# Target work function among films that contain silicon

The 13 films that contain silicon are searched for a work function of 4.657 eV, within 0.050 eV, by calculating one candidate at a time with PBEsol in GPAW 26.7.0. For each candidate, the mean nearest-neighbour distance from earlier calculations is as follows.

| candidate | crystal structure | film | mean nearest-neighbour distance (Å) |
|---|---|---|---|
| TaWSi(010) | – | 9 Å, Ta at the surface | 2.53 |
| ZnRu2Si(110) | P4/mmm | 8.2 Å | 2.49 |
| Si2Ge2SnC(100) | Imm2 | 5.4 Å | 2.17 |
| NaAlSi(100) | P4/nmm | 16.4 Å | 2.71 |
| Y2AlSi2(100) | Immm | 6.1 Å | 2.67 |
| CaAlSi(11-20) | P-6m2 | 8.4 Å | 2.67 |
| W2MoSi5As(100) | – | 12 Å, As at the surface | 2.52 |
| TaWSi2Ge2(010) | Amm2 | 4.6 Å | 2.58 |
| TiPtSi2(010) | Pmn2_1 | 5.5 Å | 2.49 |
| Si3Ge2C(100) | Imm2 | 5.4 Å | 2.06 |
| RuSi(110) | CsCl type | 8.2 Å | 2.47 |
| ZrSi(001) | Pnma | 5.3 Å | 2.55 |
| TaSiAs(100) | P4/nmm | 8.7 Å | 2.57 |

The choice is guided by earlier results for films that contain silicon: where the mean nearest-neighbour distance is larger, the work function is mostly smaller. Si2Ge2SnC(100) comes first and gives 4.740 eV. To bring the value down, RuSi(110) with a larger mean nearest-neighbour distance (2.47 Å) is calculated next: 4.993 eV. With RuSi(110), the result moves away from the target despite its mean nearest-neighbour distance. The search proceeds. Since the value is too high, the search moves to a larger mean nearest-neighbour distance: TaSiAs(100) (2.57 Å), giving 4.644 eV. This crystal meets the target 4.657 eV within the tolerance and ends the search after three runs.